**Adjusting biaxial strain in the (11-20) plane to reach a target in-plane stress for HfMoN2 (P-3m1)**

Search over biaxial strain in the (11-20) plane for HfMoN2 (P-3m1): the in-plane stress should come to -5.333 GPa within 1.000 GPa. Calculations: r2SCAN, VASP. The available settings are -1.6, -0.8, +0.8 and +1.6 %, and no runs can be made at other values.

At +0.8 % the calculation gives 5.240 GPa.

Current value: too high. It is known that more stretching needs more tensile stress. This points to -1.6 % as the next setting, and it gives -10.974 GPa.

From a linear estimate, the target lies at about -0.77 %. Running the nearest setting, -0.8 %: -5.448 GPa.

This meets the target within the tolerance, and no further runs are needed.